Search over biaxial strain in the (0001) plane for a set volume per atom of WMo3Se3S5 (P3m1)

Search for the biaxial strain in the (0001) plane that brings the volume per atom of WMo3Se3S5 (P3m1) to 18.3 Å³, within 0.1 Å³, using PBE+D3(BJ) calculations in GPAW. We are restricted to -1.6, -0.8, 0, +0.8 and +1.6 %. Any other setting cannot be run.

Began at 0 % and got 18.1 Å³. The result is too low, and stretching a crystal usually gives it more volume. Moved to +1.6 % accordingly, which gives 18.6 Å³.

The last two runs, joined by a straight line, meet the target at roughly +0.64 %. Using +0.8 %, the nearest available, gives 18.4 Å³. This is close enough to 18.3 Å³, so the search ends here, after three runs.

The runs, tabulated in the order they were performed:

| strain (%) | volume per atom (Å³) |
|---|---|
| 0 | 18.1 |
| 1.6 | 18.6 |
| 0.8 | 18.4 |